### Screening crystals of the NiAs type for a chosen value of Fermi velocity

This entry records a search among 9 crystals of the NiAs type for a Fermi velocity of 3.622 ×10⁵ m/s, within 0.070 ×10⁵ m/s. I run PBE in SIESTA for one candidate at a time. The crystal structures were relaxed beforehand with PBEsol, not with the method used here. I already have the mean atomic mass for all candidates, as follows.

```
candidate	mean atomic mass (u)
NiSe	69
MoN	55
GeSn	96
NbN	53
NiTe	93
ScTe	86
TiS	40
NiS	45
FeSb	89
```

I rely on a trend seen in earlier results for crystals of the NiAs type: those with a higher mean atomic mass mostly have a higher Fermi velocity. The first candidate is NiSe, and its Fermi velocity comes out as 4.338 ×10⁵ m/s. The result is too high. Next is MoN, whose mean atomic mass is lower at 55 u, and it gives 3.645 ×10⁵ m/s. I stopped here, since this crystal fits the target of 3.622 ×10⁵ m/s.